Search among crystals of space group P4/mmm for a target formation energy

We searched 10 crystals of space group P4/mmm for one with a formation energy of −3.03 eV/atom (within 0.10 eV/atom). Candidates were calculated one after another with SevenNet-l3i5 in SevenNet.

From earlier calculations we had the following values of mean nearest-neighbour distance for the candidates.

| candidate | mean nearest-neighbour distance (Å) |
|---|---|
| RbKMg2F6 | 2.21 |
| TiTaN2 | 2.16 |
| NiPt | 2.64 |
| Ba2TaSnO6 | 2.24 |
| Nb4TlO5F | 2.21 |
| RbLaSn2S6 | 2.73 |
| La2ZnSiO6 | 2.01 |
| LiInSe | 2.70 |
| CsHf2InO6 | 2.22 |
| YScAl2O6 | 1.99 |

We used a trend from earlier results for crystals of space group P4/mmm: those with a larger mean nearest-neighbour distance mostly have a higher formation energy.

The first candidate was Nb4TlO5F, and its formation energy came out as −2.07 eV/atom. The value was above the target. We moved to a smaller mean nearest-neighbour distance and took La2ZnSiO6 (2.01 Å), which gave −2.72 eV/atom. Since the result was too high, we chose YScAl2O6, with a smaller mean nearest-neighbour distance (1.99 Å). Its result was −3.02 eV/atom. That matched the target of −3.03 eV/atom, and no further crystals were checked.